We determine, with PET-OMat-S+D3(BJ) in UPET, the biaxial strain in the (001) plane at which Sb4Te3S3 (C2/m) attains a volume per atom of 28.32 Å³ to within 0.07 Å³. Calculations are available only at -2, -1, 0, +1 and +2 %.

At -1 %, the result is 27.98 Å³. Because stretching a crystal usually gives it more volume, a value that is too low points to 0 %. It gives 28.33 Å³. This is within tolerance, and the search ends. By interpolation, the value 28.32 Å³ itself corresponds to about -0.03 %.